For SiO2 (P3_221), which thickness of a film with (0001) faces brings the minimum direct gap to 3.973 eV, within 0.009 eV? Each trial is a PBEsol+D3(BJ) calculation in GPAW. Structure relaxation was done separately, with r2SCAN. The available settings are 7.3, 9.1, 10.9 and 12.7 Å. There are no runs at any other setting.

First run, at 10.9 Å: 3.939 eV. That is too low, and one run does not tell us which way to go. So a second run at 12.7 Å: it gives 3.968 eV. That is close enough to 3.973 eV, within the tolerance, so the search ends after two runs.